I ask at which biaxial strain in the (0001) plane the mean nearest-neighbour distance of InAg (WC type) reaches 2.925 Å, within 0.001 Å, and answer this with PBEsol calculations in GPAW. I could only run calculations at 0, +1.5, +3 and +4.5 %, so the answer is restricted to these settings.

I start at +4.5 % and obtain 2.904 Å. I began at an extreme of the setting range and obtained a value below the target. That left settings on one side only, and I continued with +1.5 %, which yielded 2.921 Å.

Since the previous step went the right way but not far enough, the next run is at 0 %. The result is 2.925 Å. The result agrees with 2.925 Å within the tolerance, which concluded the search. In total I made three runs.